The task: find the biaxial strain in the (0001) plane at which SrMg3 (P6_3/mmc) has a volume per atom of 29.468 Å³, give or take 0.040 Å³. Each trial is a PBEsol calculation run in SIESTA 5.4.2. Only the settings 0, +0.75, +1.5 and +2.25 % are open to us, so we work with these.

The first run, at +2.25 %, gives 30.037 Å³. The current value is too high, and stretching a crystal usually gives it more volume. Both together point to +1.5 % as the next setting. Running it gives 29.735 Å³. The last two runs define a straight line that meets the target at around +0.84 %. At +0.75 %, the closest setting, we get 29.441 Å³. This is within the tolerance, so the search ends here.

Here is the complete list of runs, in the order in which they were done.

```
strain (%)  volume per atom (Å³)
2.25                      30.037
1.5                       29.735
0.75                      29.441
```